The search concerns TiFe2 (P6_3/mmc) and asks which strain along [0001] under uniaxial stress brings its volume per atom to 12.638 Å³, within 0.010 Å³. The answer is obtained from SevenNet-l3i5 calculations in SevenNet 0.13.0. Calculations are available only at 0, +1.2, +2.4 and +3.6 %.

The search begins at 0 %, where the result is 12.560 Å³. Stretching a crystal usually gives it more volume, as is known. As the value so far is too low, the search continues with +1.2 %, which produces 12.642 Å³. The value is thus close enough to the target of 12.638 Å³, and the search concludes. Interpolated between the calculated points, exactly 12.638 Å³ would be attained at about +1.14 %.